At which share of Zn replaced by Cd does the lattice parameter a of MgZnSeS (R3m) reach 6.9643 Å, within 0.0200 Å? Calculations with PBE in GPAW 26.7.0 answer the question. Calculations are available only at 0, 33.3, 66.7 and 100 %.

The first run, at 100 %, gives 7.2969 Å. At the first setting, which lies at the edge of the range, the value was too high. The search continues on the only side left, with 66.7 %, and the result is 7.1864 Å.

That moved toward the target without reaching it. The next run goes further, to 0 %, and gives 6.9757 Å. This meets the target of 6.9643 Å within the tolerance, which ends the search.